Which of 8 hydrogen-doped crystals has a substitution energy of 4.405 eV, within 0.090 eV? To answer this, r2SCAN+D3(BJ) calculations in the unnamed code were run for one candidate at a time. Values of distance to the site's neighbours for all candidates were available from earlier calculations and are tabulated below.

```
candidate  crystal structure                     defect  mean distance to neighbours (Å)
CsOs2O6                Fd-3m  H-doped, cell of 36 atoms                           1.8700
NaLiNb2O6                 R3  H-doped, cell of 40 atoms                           2.1747
In2Si2O7               Fd-3m  H-doped, cell of 44 atoms                           2.0030
Sr2ZrHfO6               I4/m  H-doped, cell of 30 atoms                           2.1337
LiF                rock salt  H-doped, cell of 54 atoms                           1.9849
HfO2                  Pca2_1  H-doped, cell of 24 atoms                           2.2064
SrSiO3      cubic perovskite  H-doped, cell of 40 atoms                           1.9506
Li2O            antifluorite  H-doped, cell of 48 atoms                           2.0781
```

Among hydrogen-doped crystals, a larger distance to the site's neighbours had mostly gone with a higher substitution energy in earlier results. The search used this as a guide, within hydrogen-doped crystals only.

The first calculation, for H-doped Li2O, returned 8.226 eV.

Above target, so the search moved to a smaller distance to the site's neighbours: H-doped CsOs2O6 (1.8700 Å) gave 2.364 eV.

A straight line through the last two results put the target at a distance to the site's neighbours of about 1.9425 Å. Of the remaining candidates, H-doped SrSiO3 came nearest (1.9506 Å) and gave 5.984 eV.

After three runs, no crystal was found. The results and the search rule placed the distance to the site's neighbours of the wanted crystal between 1.8700 Å and 1.9506 Å, and none of the remaining candidates lay in that interval. The nearest value came from H-doped SrSiO3, with 5.984 eV.